We search 14 crystals that contain tungsten for one with a mean nearest-neighbour distance of 2.723 Å, within 0.020 Å, and calculate each candidate in turn with r2SCAN+SOC in the unnamed plane-wave code.

The following table gives the mean atomic mass, known in advance, for each candidate.

| candidate | structure | mean atomic mass (u) |
|---|---|---|
| Ta2W3C5 | P-6m2 | 97.3 |
| V3WSi2 | Fmm2 | 65.5 |
| AlWSe2S2 | Cmmm | 72.1 |
| CaWS4 | I4_1/a | 58.7 |
| RuWN | P4/nmm | 99.6 |
| InRu2W | Heusler | 125.2 |
| VW | Fd-3m | 117.4 |
| W2C | Pbcn | 126.6 |
| TiWSi2Ge2 | F222 | 72.2 |
| W3Mo | Cmmm | 161.9 |
| PtRu2W | Heusler | 145.3 |
| WN | rock salt | 98.9 |
| TaW5Mo2 | I4/mmm | 161.5 |
| AlW2 | P4_2/mnm | 131.6 |

Among crystals that contain tungsten, a higher mean atomic mass mostly goes with a larger mean nearest-neighbour distance, according to earlier results. This guides which candidate we try. We begin with CaWS4 and obtain a mean nearest-neighbour distance of 2.324 Å. The result is too low. Next comes VW, whose mean atomic mass is higher at 117.4 u, and it yields 2.665 Å. Fitting a straight line to the last two results gives about 127.4 u for the mean atomic mass. The closest candidate left is W2C (126.6 u), which yields 2.104 Å. For W2C, the value goes the wrong way, which shows that the mean atomic mass is not all that counts. We need a higher result, so we take W3Mo, with a higher mean atomic mass of 161.9 u. The calculation gives 2.736 Å. That makes this crystal the one we want, and we stop here.